I want the pressure at which the volume per atom of GaN (wurtzite) reaches 10.766 Å³, within 0.070 Å³. I calculate it with PBEsol in VASP 6.6.1. The available settings are 0, 4, 8 and 16 GPa, and nothing in between.

I start at 4 GPa. It gives 11.132 Å³. The value so far is too high. Since pressure lowers the volume per atom, I moved to 16 GPa, which gave 10.565 Å³. From a straight line through the last two runs: about 11.7 GPa. Next run at 8 GPa, the closest I can use. Result: 10.925 Å³. I found no setting within the tolerance. Between the neighbours 8 GPa and 16 GPa the result passes 10.766 Å³, at about 11.5 GPa if I draw a straight line. The nearer of the two is 8 GPa, with 10.925 Å³.